# A target band gap among crystals of four elements

A band gap of 2.3 eV, within 0.1 eV, is the target for a search among 11 crystals of four elements. Each candidate is calculated in turn with LDA in Quantum ESPRESSO. The geometries used here were obtained from an earlier relaxation with PBEsol.

The mean atomic mass is already known for each candidate and is listed below.

| candidate | structure | mean atomic mass (u) |
|---|---|---|
| Cs2NaFeF6 | Fm-3m | 46 |
| Ba2HfTiO6 | Pmm2 | 60 |
| FeCoPdPt | Pmmm | 104 |
| Al8Cd2NiPt | P2/m | 58 |
| Mg3HgSeS3 | P3m1 | 56 |
| Hf2SiGeO8 | P3m1 | 49 |
| NaIn3Sb2Te2 | P-4m2 | 108 |
| Sr2ZrHfO6 | P4/mmm | 54 |
| BaSrSn2O4 | P2_1 | 66 |
| Ni3Pd2PtRu2 | Pmm2 | 98 |
| ZnCdSn2O6 | R3 | 51 |

The choice is guided by earlier results for crystals of four elements, in which a higher mean atomic mass mostly came with a smaller band gap.

1. Calculation of the first candidate, NaIn3Sb2Te2, yields 0.0 eV.
2. As the last value lies below the target, Ba2HfTiO6, with a lower mean atomic mass of 60 u, follows. It yields 2.3 eV.

This is the crystal that was looked for. The search is concluded after two runs.